At which thickness of a film with (001) faces does the band gap of Li2O (Pnma) reach 7.251 eV, within 0.010 eV? I answer this with GLLB-SC calculations in GPAW. For the structures, I used the result of a relaxation with HSE06 done before these runs. In this workflow I am limited to the settings 5.8, 8.7, 11.7 and 14.6 Å.

I start at 8.7 Å, which gives 7.114 eV. Too low so far. I need a second point to see the direction, and the run at 5.8 Å gives 6.820 eV. The last change made things worse, so I switch to 14.6 Å on the opposite side. The result is 7.246 eV. With that, the target is met and no further runs are needed.

The table below lists every run described above, in the order I made them.

```
thickness (Å)  band gap (eV)
8.7                    7.114
5.8                    6.820
14.6                   7.246
```